This search looked for a crystal among 8 crystals of space group Imm2 whose minimum direct gap came to 1.960 eV within 0.030 eV, calculating each candidate in turn with r2SCAN+D3(BJ) in GPAW. The geometries used here came from an earlier relaxation with PBEsol.

The known values of mean atomic mass for the candidates were:

```
candidate  mean atomic mass (u)
Al3AsP2                      36
Mg5TeSe4                     57
AlGa2As3                     65
In3AsP2                      80
Ga5As3P2                     64
Ga3AsP2                      58
AlGa4As5                     68
Al2InAsP2                    51
```

Earlier results for crystals of space group Imm2 had shown that those with a higher mean atomic mass mostly had a smaller minimum direct gap. This guided the choice of candidates. First, Ga5As3P2 was calculated, giving 1.546 eV. The result fell short of the target, and Mg5TeSe4, whose mean atomic mass was 57 u, was chosen for its lower mean atomic mass. It gave 2.613 eV. A linear estimate through the last two results suggested a mean atomic mass near 61 u. The nearest remaining candidate, Ga3AsP2 at 58 u, yielded 1.948 eV. This crystal was the one sought, and no further candidates were examined.